Which of 11 crystals of four elements has a shear modulus of 73.3 GPa, within 4.0 GPa? The shear modulus is calculated for one candidate at a time with PET-OMAD-S in UPET. Values of the formation energy from earlier calculations are given for each candidate in the table below.

| candidate | formation energy (eV/atom) |
|---|---|
| Mg2Zn2TeSe3 (Pm) | -0.85 |
| ZrSi4GeN8 (F-43m) | -0.96 |
| AlGa2In5P8 (Pm) | -0.28 |
| Y3Mg3Ag2Hg (Amm2) | -0.19 |
| Si2Ge4SnPb (Fmm2) | 0.15 |
| TiMo3CN (Imm2) | -0.52 |
| ZrTaWSi6 (P2) | -0.52 |
| Al3Ga2Sb2As3 (Cm) | -0.24 |
| Al7GaAs6P2 (Imm2) | -0.44 |
| AlGaIn2As4 (P3m1) | -0.26 |
| Hf4ZnGa6Ag (C2/m) | -0.39 |

Among crystals of four elements, a higher formation energy has mostly gone with a lower shear modulus in earlier results, and the choice is guided by this.

The search begins with AlGaIn2As4, which gives 28.9 GPa.

With the result below the target, TiMo3CN follows, having a formation energy of -0.52 eV/atom, which is lower. Its result is 113.9 GPa.

Linear estimation from the last two results points to a formation energy near -0.40 eV/atom. Hf4ZnGa6Ag, whose formation energy is -0.39 eV/atom, is the closest left, and it gives 71.0 GPa.

As the value meets the target of 73.3 GPa within the tolerance, the search ends with this crystal.